**A screen of crystals that contain vanadium for a chosen degree of spin polarisation near the Fermi level**

We have 8 crystals that contain vanadium. We want one whose degree of spin polarisation near the Fermi level is 96.47 %, give or take 1.00 %. The degree of spin polarisation near the Fermi level comes from PBE calculations in Quantum ESPRESSO, one crystal after another. The mean atomic mass is already known for each candidate. The table lists it.

| candidate | mean atomic mass (u) |
|---|---|
| TaVO4 (Cmmm) | 49.31 |
| RbYV2O6 (P4/mmm) | 37.23 |
| YV3O6 (R3) | 33.77 |
| VWO5 (I4mm) | 44.97 |
| VO2 (P3_121) | 27.65 |
| TiVO4 (Cmmm) | 27.13 |
| NbVO4 (Cmmm) | 34.64 |
| VWO4 (Cmmm) | 49.80 |

Earlier results for crystals that contain vanadium give a useful rule. A higher mean atomic mass mostly comes with a lower degree of spin polarisation near the Fermi level. So the mean atomic mass guides the choice. The search begins with VWO4, which gives 67.32 %. Below the target. Next candidate: VWO5, with a lower mean atomic mass of 44.97 u. Result: 7.14 %. VWO5 breaks the rule of thumb. Its result moved away from the target. Clearly mean atomic mass is not the only factor. We go on. Since the result is too low, we choose a crystal with a lower mean atomic mass. This is TiVO4, at 27.13 u. Its result is 100.00 %. A straight line through the last two results puts the target at a mean atomic mass of about 27.81 u. Of the remaining candidates, VO2 comes nearest (27.65 u). It gives 96.86 %. Result: VO2, with 96.86 %. That meets the target. Runs used: four runs.